Data for crystals of three elements: locating a given mean nearest-neighbour distance

A mean nearest-neighbour distance of 2.103 Å, to within 0.050 Å, is sought among 16 crystals of three elements. Each candidate in turn is calculated with SevenNet-l3i5+D3(BJ) in SevenNet.

The table below gives the known mean atomic mass of each candidate.

| candidate | mean atomic mass (u) |
|---|---|
| Sr2I3Br (P3m1) | 106.0 |
| ZrNCl (R-3m) | 46.9 |
| Mo3Se2S4 (P1) | 63.8 |
| GaAl3N4 (P-43m) | 25.8 |
| ZrPtS4 (P2/m) | 69.1 |
| AgBiO2 (P4mm) | 87.2 |
| NaLiO (half-Heusler) | 15.3 |
| ZrSiO4 (F-43m) | 30.6 |
| GePbBr6 (P312) | 94.9 |
| Al2GaAs3 (Imm2) | 58.1 |
| BiOF (P4/nmm) | 81.3 |
| MgCd7O8 (R3m) | 58.7 |
| Cs3I2Br (C2/m) | 122.1 |
| Ga2InN3 (Cmc2_1) | 49.4 |
| ScAlN2 (P-6m2) | 25.0 |
| ScInO3 (P6_3/mmc) | 41.6 |

Earlier results for crystals of three elements show that those with a higher mean atomic mass mostly have a larger mean nearest-neighbour distance. This trend, which holds for crystals of three elements, guides the choice of candidates.

1. The search starts with MgCd7O8, which gives 2.170 Å.
2. The result is above the target, which points to a crystal with a lower mean atomic mass. Al2GaAs3, whose mean atomic mass is 58.1 u, gives 2.458 Å.
3. With Al2GaAs3 the result moves the wrong way, so the mean atomic mass is only a rough guide. The search continues from here. Since the result exceeds the target, ScInO3 is chosen next for its lower mean atomic mass of 41.6 u. Its value is 2.096 Å.

Being within the tolerance, this crystal satisfies the search, and no further candidates are examined.